### Formation energy among crystals of the WC type

For 8 crystals of the WC type, the formation energy is not yet known. The crystal that reaches 0.480 eV/atom, within 0.020 eV/atom, is located by calculating the candidates successively with LDA in GPAW.

Earlier calculations provide the mean nearest-neighbour distance for every candidate. These values are given in the following table.

```
candidate  mean nearest-neighbour distance (Å)
AgPd                                      2.75
LiIr                                      2.62
HfN                                       2.26
CoAg                                      2.64
CuMo                                      2.62
AgAu                                      2.85
ZnNi                                      2.46
MoC                                       2.17
```

The choice follows a trend seen in earlier results for crystals of the WC type, in which a larger mean nearest-neighbour distance mostly goes with a higher formation energy. Starting with ZnNi, one obtains a formation energy of −0.183 eV/atom. This is too low, so a crystal with a larger mean nearest-neighbour distance is taken next: CoAg, whose mean nearest-neighbour distance is 2.64 Å. It gives 0.477 eV/atom. Its value lies within the tolerance, and this crystal is accordingly the one that was sought. The search required two runs.